For Se (P3_121), we look for the strain along [11-20] under uniaxial stress that gives a band gap of 0.519 eV, accepting a deviation of 0.007 eV. The runs are done with VASP 6.6.1 at the PBE+D3(BJ) level. Keep in mind that calculations are possible at -2, -1, 0, +1 and +2 % and at no other settings.

The starting point is 0 %, with a result of 0.447 eV.

The value is below the target. A single run does not show the direction, so we try -2 % next and obtain 0.381 eV.

The last two runs, joined by a straight line, point to roughly +2.2 %. At +2 %, the nearest setting available, the result is 0.517 eV.

With this, the target of 0.519 eV is met within the tolerance, and the search stops.